The task is to find the biaxial strain in the (0001) plane at which the band gap of AlInP2 (P3m1) reaches 2.45 eV, within 0.03 eV. Calculations with B3LYP in PySCF answer it. Relaxation of the structures was done first, with PBEsol. The search is limited to -4.5, -3, -1.5 and 0 %. Runs cannot be made at any other setting.

At 0 %, the first calculation gives 2.75 eV.

Run one sat at the edge of the available settings. It came out too high. The remaining candidates all lie on one side. Next is −3 %. Its value is 2.43 eV.

With 2.43 eV at −3 %, the target of 2.45 eV is reached. That took two runs.

Between the runs, interpolation places exactly 2.45 eV at roughly −2.81 %.